The task: find which of 13 films that contain aluminium reaches an ionisation energy of 5.470 eV, within 0.030 eV, calculating one candidate at a time with r2SCAN in GPAW. The table lists the mean nearest-neighbour distance of each candidate from earlier calculations.

```
candidate,crystal structure,film,mean nearest-neighbour distance (Å)
Al2SbP(11-20),R3m,4.1 Å,2.3766
Al3As2P(010),Imm2,6.0 Å,2.3961
AlN(110),zinc blende,9.3 Å,1.8447
NaAlGe(100),P4/nmm,8.3 Å,2.7252
AlGaSbAs(11-20),P3m1,6.3 Å,2.4858
Al2GaAs3(11-20),P3m1,10.1 Å,2.4402
Al2BAsP2(100),Imm2,3.7 Å,2.0591
AlGaS3(001),C2/m,13.5 Å,2.2691
AlGa4As5(100),Imm2,6.0 Å,2.4441
AlSb(110),zinc blende,8.8 Å,2.6525
AlGa2Sb2As(11-20),P3m1,4.2 Å,2.5059
GaAlAs2(11-20),P3m1,4.0 Å,2.3929
AlGa2As3(11-20),P3m1,6.0 Å,2.4429
```

For films that contain aluminium, earlier results link a larger mean nearest-neighbour distance to lower values of ionisation energy in most cases, which guides the choice of candidate.

1. The search starts with AlGa2As3(11-20): 5.421 eV.
2. The value is too low, so Al2GaAs3(11-20) is tried next for its smaller mean nearest-neighbour distance of 2.4402 Å. It gives 5.481 eV.

That meets the target of 5.470 eV, and the search stops after two runs.